Which crystal to pick among crystals that contain tin for a target density

We looked for a crystal among 13 crystals that contain tin whose density is 5.62 g/cm³, within 0.20 g/cm³, calculating one candidate at a time using LDA in VASP. The table below gives the mean atomic mass of each candidate, which is known beforehand.

```
candidate,structure,mean atomic mass (u)
MoSnSeS3,P3m1,65
MgSnO3,R-3,38
Ge7Sn,R3,78
SnTe2,Fd-3m,125
ZnSnN2,Ima2,53
CoNi3Sn8,P4/mmm,99
Si2SnO6,C2,30
MgSnN2,R3m,43
BaSnO3,cubic perovskite,61
K2SnBiAsS6,P3,61
NiAuSn8,C222,121
GeSnTe2,Fd-3m,112
Si3GeSnC3,P3m1,39
```

The choice is guided by earlier results for crystals that contain tin. In these, crystals with a higher mean atomic mass mostly also have a higher density. A first calculation for Ge7Sn yields a density of 6.06 g/cm³. The result lies above the target. We therefore moved to a lower mean atomic mass and tried MoSnSeS3 (65 u), which gives 5.50 g/cm³. So this is the crystal we were after, and no further candidates need checking.